**Locating a desired surface energy among films with (0001) faces**

Using PET-OMAD-S in UPET 0.3.1, the surface energy was computed candidate by candidate to find, among 11 films with (0001) faces, one at 0.954 J/m² within 0.080 J/m².

For each candidate, the mean nearest-neighbour distance had been obtained in earlier calculations. These values are shown below.

\begin{tabular}{lrrr}
\hline
candidate & crystal structure & film & mean nearest-neighbour distance (Å) \\
\hline
TaSiGe(0001) & P3\_212 & 11.1 Å & 2.59 \\
SiO2(0001) & P3\_221 & 9.1 Å & 1.59 \\
Al3Cu2(0001) & P-3m1 & 15.2 Å & 2.47 \\
Al2O3(0001) & R-3c & 6.5 Å & 1.78 \\
Ag(0001) & R-3m & 21.0 Å & 2.86 \\
Ru3W(0001) & P6\_3/mmc & 4.3 Å & 2.51 \\
BaMo3Se3(0001) & P6\_3/m & 11.2 Å & 2.68 \\
BaSn3(0001) & P6\_3/mmc & 8.1 Å & 3.12 \\
BaPb3(0001) & R-3m & 5.7 Å & 3.31 \\
GeO2(0001) & P3\_121 & 7.6 Å & 1.76 \\
ZnAlGa(0001) & R-3m & 20.6 Å & 2.56 \\
\hline
\end{tabular}

Previous results on films with (0001) faces showed the mean nearest-neighbour distance and the surface energy mostly moving in opposite directions, those with a larger mean nearest-neighbour distance having a lower surface energy. This guided the search.

First, 1.968 J/m² was obtained for TaSiGe(0001). Since the value exceeded the target, the next candidate was chosen with a larger mean nearest-neighbour distance. The calculation for BaPb3(0001) (3.31 Å) yielded 0.298 J/m². From a straight line through the two latest results, the target was expected near a mean nearest-neighbour distance of 3.03 Å. We therefore calculated BaSn3(0001), with 3.12 Å, and obtained 0.400 J/m². This result was too low, so a crystal with a smaller mean nearest-neighbour distance was taken next: BaMo3Se3(0001), with 2.68 Å, gave 0.918 J/m². The result met the target of 0.954 J/m² within the tolerance, and this crystal was taken as the one sought.